Finding the biaxial strain in the (100) plane at which ZrO2 (P2_1/c) reaches a target mean nearest-neighbour distance

Problem: for ZrO2 (P2_1/c), which biaxial strain in the (100) plane brings the mean nearest-neighbour distance to 2.1000 Å within 0.0003 Å? Each trial is a PBE calculation in VASP. Runs are possible only at -1.6, -0.8, 0, +0.8 and +1.6 %.

Run 1, at 0 %, gives 2.0952 Å. So far the result is too low, and stretching a crystal usually moves its atoms apart. This points to +1.6 %, which gives 2.1002 Å. Close enough to 2.1000 Å, within the tolerance. Done.